# Worked example: the biaxial strain in the (001) plane at which BeTe (zinc blende) reaches a given birefringence

Here the biaxial strain in the (001) plane is varied until the birefringence of BeTe (zinc blende) lies within 0.0030 of -0.0512. Every run uses PBEsol and the program VASP. Only the settings 0, +0.75, +1.5 and +2.25 % can be computed. Intermediate values are not available.

At 0 % the calculation gives 0.0000. The opening run, at an extreme setting, gave too high a value. That leaves settings on a single side. Next is +0.75 %, with a result of -0.0170. A straight line through the last two runs reaches the target at about +2.26 %. The nearest available setting is +2.25 %, which gives -0.0503. This meets the target of -0.0512 within the tolerance, and the search ends after three runs.

All of the calculations discussed so far are summarised below, in the order in which they were made.

```
strain (%)  birefringence, extraordinary less ordinary index
0                                                     0.0000
0.75                                                 -0.0170
2.25                                                 -0.0503
```